# Strain normal to the plane of NbO2 (I4_1/amd) as a function of biaxial strain in the (001) plane

At what biaxial strain in the (001) plane does the strain normal to the plane of NbO2 (I4_1/amd) come to 1.038 %, within 0.100 %? To answer this, we carried out PBEsol calculations with Quantum ESPRESSO. The setting can take only the values -3, -1.5, +1.5 and +3 %, and no other values were available for the calculations.

We started at -1.5 %, which gives 0.489 %.

At this point the value is too low. It is known that a crystal that is stretched in a plane usually gets thinner across it. Following this, we chose -3 %, which gives 0.990 %.

This is within the tolerance, so the search is complete.